Among 12 crystals that contain cadmium, we look for one with a band gap of 2.744 eV within 0.200 eV. PBE0 calculations in VASP handle one candidate after the other. We take the crystal structures from relaxations carried out with PBEsol.

The table below lists the mean atomic mass of each candidate, which is already known.

| candidate | structure | mean atomic mass (u) |
|---|---|---|
| Ga2CdSe4 | I-4 | 81.11 |
| CdTiO3 | Imma | 41.65 |
| ZnCdHg2S4 | Amm2 | 88.40 |
| CaCdF4 | Cmmm | 38.08 |
| ZnCdHgSe3 | P3m1 | 102.55 |
| Sc4ZnCdO8 | F-43m | 34.69 |
| MgZnCd2S4 | Cm | 55.34 |
| ZnCdSeS | P3m1 | 72.21 |
| CdTe | zinc blende | 120.00 |
| CdTe | P6_3mc | 120.00 |
| Li6CdCl8 | Fm-3m | 29.18 |
| Cd5HgS6 | Pm | 79.58 |

Among crystals that contain cadmium, a higher mean atomic mass mostly goes with a smaller band gap, according to earlier results. The search uses this to pick candidates.

The search begins with ZnCdHgSe3, which gives 1.614 eV. Since the value is too low, we move to a lower mean atomic mass and calculate Ga2CdSe4 (81.11 u), which yields 3.077 eV. A linear estimate through the last two results gives a mean atomic mass of about 85.99 u for the target. ZnCdHg2S4, at 88.40 u, comes closest among those left and yields 2.083 eV. The results so far and the search rule suggest that the wanted crystal should have a mean atomic mass between 81.11 u and 88.40 u. No untried candidate falls in this range, so the search stops here. Across three runs, the closest value is 3.077 eV, for Ga2CdSe4.